The transverse strain of ScAlCu2O4 (C2/m) as a function of strain along [010] under uniaxial stress

At which strain along [010] under uniaxial stress does the transverse strain of ScAlCu2O4 (C2/m) reach -0.10 %, within 0.02 %? We answer this with PET-OMat-S+D3(BJ) calculations in UPET. Only the settings -1, -0.5, +0.5 and +1 % are available for runs.

The search begins at -1 %, with a result of 0.20 %. The value so far is too high. Since a crystal that is stretched in one direction usually shrinks across it, the next run uses +0.5 %. It gives -0.10 %. This falls within the tolerance. The search is complete after two runs.